# Setting the density of AlN (wurtzite) by varying the biaxial strain in the (0001) plane

The aim here is to find the biaxial strain in the (0001) plane at which the density of AlN (wurtzite) comes to 3.206 g/cm³, within 0.005 g/cm³. Each step is a PBE+D3(BJ) calculation run in CP2K. Calculations are available only at -0.75, 0, +0.75 and +1.5 %, so the answer has to be one of these settings.

At 0 %, the starting point, the result is 3.278 g/cm³. +1.5 % is the next choice: the value is too high, and stretching a crystal usually lowers its density. It yields 3.209 g/cm³. Since this is within the tolerance of the target value, the search is complete after two runs.